The target is a density of states near the Fermi level of 0.86 states/eV per atom, within 0.02 states/eV per atom. There are 11 crystals that contain palladium to choose from. Each is calculated in turn with vdW-DF3-opt2 in Quantum ESPRESSO 7.5. Relaxation of the structures was done earlier, with r2SCAN.

The candidates and their known mean atomic masses are listed below.

```
candidate,structure,mean atomic mass (u)
CoPdO2,R-3m,49.34
ScPdSi,P-62m,59.82
CuPd,CsCl type,84.98
CaPdS2O,Cmcm,45.32
SrPdS2O,Cmcm,54.83
NbPdSi,P-62m,75.80
Pd4Mo,I4/m,104.33
BaPdS2O,Cmcm,64.77
ZrPdSi,P-62m,75.24
ZnPdO2,R-3m,50.95
TaPdSi,P-62m,105.15
```

For crystals that contain palladium, earlier results link the mean atomic mass and the density of states near the Fermi level. A higher mean atomic mass mostly means a higher density of states near the Fermi level. The choice of candidates follows this rule. The search begins with ScPdSi. Its density of states near the Fermi level is 0.57 states/eV per atom. The value falls short of the target. CuPd, whose mean atomic mass is higher at 84.98 u, is calculated next. It gives 0.97 states/eV per atom. By a linear estimate, the target needs a mean atomic mass of about 78.06 u. Among the remaining crystals, NbPdSi is closest at 75.80 u. Its result is 0.85 states/eV per atom. The result for NbPdSi is 0.85 states/eV per atom, which meets the target of 0.86 states/eV per atom. The search needed three runs.